Target: a volume per atom of 14.57 Å³ within 0.40 Å³, among 14 crystals that contain hafnium. Each candidate is calculated in turn with PBEsol in VASP. The candidates, with their known mean atomic mass:

```
candidate      structure  mean atomic mass (u)
Hf3Ge3N8             P-6                  61.8
HfIr2MoSi2        Pmn2_1                 119.2
Hf2TiSiO8             Pm                  46.7
HfTi             WC type                 113.2
HfAg2PbO4          P-6m2                  83.2
Hf2Ti5N7            C2/m                  49.6
Hf2Se3S               C2                 104.3
Hf3NbN4             Cmmm                  85.6
HfFeCoNi            Pmm2                  88.0
HfSi2Ge4SnO16       C2/m                  37.5
HfNb3WC5             R3m                  70.1
Hf2Si2PCl           P4mm                  79.9
HfNb3O8             C2/m                  48.8
YZr3HfAlN2          P3m1                  74.5
```

For crystals that contain hafnium, earlier results link a higher mean atomic mass mostly to a larger volume per atom. The search uses this to choose candidates.

1. The search starts with HfSi2Ge4SnO16, whose volume per atom comes out as 9.71 Å³.
2. This is too low, so a crystal with a higher mean atomic mass comes next: Hf3Ge3N8, with 61.8 u. It gives 14.50 Å³.

This crystal meets the target 14.57 Å³ within the tolerance and ends the search after two runs.